At what biaxial strain in the (001) plane does the density of Ni6SiGe (P4/mmm) reach 8.753 g/cm³, to within 0.020 g/cm³? We answer this with calculations using PET-OMAD-S in UPET. Calculations are possible at -2, -1, 0, +1 and +2 %, but not at any setting in between.

We start at 0 %, which gives 8.838 g/cm³. Our value is too high. It is known that stretching a crystal usually lowers its density, so the search continues with +2 %. This gives 8.681 g/cm³.

A linear estimate from the last two runs puts the target at about +1.1 %. The nearest setting we can use is +1 %, giving 8.758 g/cm³. As this falls within the tolerance, we stop the search, having made three runs in total.